**A search over biaxial strain in the (001) plane for a target mean nearest-neighbour distance of GeSn (C2/m)**

We determine the biaxial strain in the (001) plane for which the mean nearest-neighbour distance of GeSn (C2/m) equals 2.815 Å within 0.002 Å, and we do so by running optB86b-vdW calculations in VASP. The calculations are possible at 0, +0.75, +1.5 and +2.25 % and at no other setting.

The first run, at +0.75 %, gives 2.791 Å.

So far the result is too low. We know that stretching a crystal usually moves its atoms apart. This points to +2.25 %, which yields 2.815 Å.

With 2.815 Å at +2.25 %, the search reaches its target. It needs two runs.